# Substitution energy among indium-doped crystals

Task: among 13 indium-doped crystals, find one with a substitution energy of 4.73 eV, within 0.20 eV. Each candidate is calculated in turn with PET-OMat-S in UPET.

Earlier calculations give the change in volume per atom of each candidate. The table lists them.

| candidate | crystal structure | defect | change in volume (%) |
|---|---|---|---|
| Sn | I4/mmm | In-doped, cell of 32 atoms | 0.046 |
| LiPt2Sn | P6_3/mmc | In-doped, cell of 32 atoms | 1.448 |
| Zn2HgS3 | P6_3mc | In-doped, cell of 36 atoms | 0.101 |
| PtSi | Pnma | In-doped, cell of 32 atoms | 2.354 |
| GeSiC2 | P-4m2 | In-doped, cell of 32 atoms | 2.348 |
| Si3Ge2SnC2 | P3m1 | In-doped, cell of 32 atoms | -0.303 |
| ScAuSi | P-6m2 | In-doped, cell of 24 atoms | 2.198 |
| LaNbSi2O8 | I-4m2 | In-doped, cell of 36 atoms | 4.664 |
| Si4GeC3 | P-43m | In-doped, cell of 32 atoms | 2.552 |
| Al2O3 | R-3 | In-doped, cell of 40 atoms | 3.446 |
| Al5GaAs6 | P3m1 | In-doped, cell of 48 atoms | 0.907 |
| Co | fcc | In-doped, cell of 27 atoms | 3.181 |
| LuRu2Si2 | I4/mmm | In-doped, cell of 25 atoms | 2.951 |

Among indium-doped crystals, earlier results link change in volume per atom and substitution energy. A larger change in volume per atom mostly means a higher substitution energy. We pick candidates on that basis.

1. In-doped PtSi is calculated first. Its substitution energy is 3.25 eV.
2. The result is below the target. We pick a crystal with a larger change in volume per atom. This is In-doped Al2O3, at 3.446 %. It gives 4.84 eV.

This crystal fits. The search stops here.